Sought: the biaxial strain in the (001) plane at which the density of Sr2TaGaO6 (I4/m) reaches 7.01 g/cm³, within 0.01 g/cm³. This is answered by calculations with PET-OMat-S+D3(BJ) in UPET. No settings other than -1, -0.5, 0, +0.5 and +1 % are available for runs.

At 0 %, the first result is 6.97 g/cm³. So far the result is too low. It is known that stretching a crystal usually lowers its density. The next setting was therefore −1 %, which gave 7.05 g/cm³. A straight line through the two latest results meets the target at about −0.50 %. The setting −0.5 % is taken as nearest and gives 7.01 g/cm³. This result lies within the tolerance, so no further runs are needed. Total: three runs.